We looked for a crystal among 13 crystals that contain gallium whose net spin moment per atom outside the frozen 4f shells is 3.0 μB, with a tolerance of 0.1 μB. Each candidate was calculated in turn with PBE+U in VASP.

We start from the volumes per atom of the candidates, which were calculated before:

```
candidate    structure  volume per atom (Å³)
Gd2ErGa8Ni3       Immm                  17.5
Eu3Er2Ga3     P6_3/mcm                  29.3
Gd2TmGa8Ag3       Immm                  19.4
Gd3Ho2Ga3     P6_3/mcm                  26.6
EuEr2Ga3Ru2       Cmcm                  21.1
NdEu2GaCo3        Cmcm                  21.7
SmEu2Ga11         C2/m                  20.7
Nd2MnGaO6       P2_1/c                  12.3
PrEuGa7Co         P4mm                  19.9
Eu2TmGa8Ir3       Immm                  19.1
EuHoGa5Pd3      Cmc2_1                  19.1
EuHoGa6       P6_3/mmc                  20.3
Eu3Ho5Ga3Fe     P6_3mc                  26.9
```

Earlier results for crystals that contain gallium show that those with a larger volume per atom mostly have a larger net spin moment per atom outside the frozen 4f shells. We used this to guide which candidate to try. For Eu2TmGa8Ir3, our first candidate, we get a net spin moment per atom outside the frozen 4f shells of 1.0 μB. The value is below the target, so we picked Eu3Ho5Ga3Fe, which has a larger volume per atom (26.9 Å³). Its result is 1.9 μB. The result is too low. Eu3Er2Ga3, with a volume per atom of 29.3 Å³, is a candidate with a larger volume per atom, and it gives 3.0 μB. So this is the crystal we were looking for.